This part looks for the strain along [110] under uniaxial stress that gives BaBrF (P4/nmm) a volume per atom of 24.217 Å³, within 0.020 Å³. All runs use PBEsol in VASP. Calculations are only available at the following settings: -2.4, -1.2, 0, +1.2 and +2.4 %.

To begin with, we calculate at 0 % and get 24.417 Å³. With the value too high at this point, the physics helps: stretching a crystal usually gives it more volume. Following that, the next setting is -1.2 %, which gave 24.313 Å³. A linear estimate based on the last two runs gives about -2.3 %. The closest available choice is -2.4 %, which yields 24.218 Å³. This meets the target of 24.217 Å³ within the tolerance, so no further runs are needed.